# Setting the density of Cd6SeS5 (P3m1) by variation of biaxial strain in the (10-10) plane

Using PBEsol in GPAW, runs on Cd6SeS5 (P3m1) are made at several values of biaxial strain in the (10-10) plane until the density comes to 4.960 g/cm³, within 0.005 g/cm³. It should be recorded that runs were possible at -0.8, 0, +0.8 and +1.6 % and at no other settings.

The first run, at 0 %, gave 5.027 g/cm³. It is known that stretching a crystal usually lowers its density. As the present value is too high, the search moved to +0.8 %, which gave 4.993 g/cm³.

The last two results, joined by a straight line, indicate roughly +1.58 %. At +1.6 %, the closest setting, the result was 4.959 g/cm³. The target is thus met within the tolerance, and the search concludes.